### The transverse strain of OsP2 (Pnnm) as a function of strain along [100] under uniaxial stress

At what strain along [100] under uniaxial stress does the transverse strain of OsP2 (Pnnm) reach 0.7 % within 0.1 %? Runs with PBEsol in CP2K 2026.2 settle this. Calculations are available only at -2, -1, +1 and +2 %, so the answer must be chosen from these settings.

Starting at +2 % gives -0.5 %. Because a crystal that is stretched in one direction usually shrinks across it, a value that is too low calls for a move to -1 %. That setting gives 0.3 %. The last two points, joined by a straight line, meet the target at roughly -2.5 %. The closest available setting is -2 %, with a result of 0.6 %. This agrees with the target of 0.7 % within the tolerance, so the search ends after three runs.